The pressure is sought at which ZnAu (CsCl type) has a maximum zone-centre phonon frequency without LO shift of 173 cm⁻¹, within 2 cm⁻¹, using calculations with PBEsol in Quantum ESPRESSO 7.5. No settings other than 0, 5, 10 and 20 GPa were accessible to the calculations.

Starting at 0 GPa, the result is 146 cm⁻¹. The value from the first run, made at an extreme setting, lies below the target. With the search thus confined to one side, 10 GPa follows and gives 173 cm⁻¹. With this value inside the tolerance, no further runs are needed.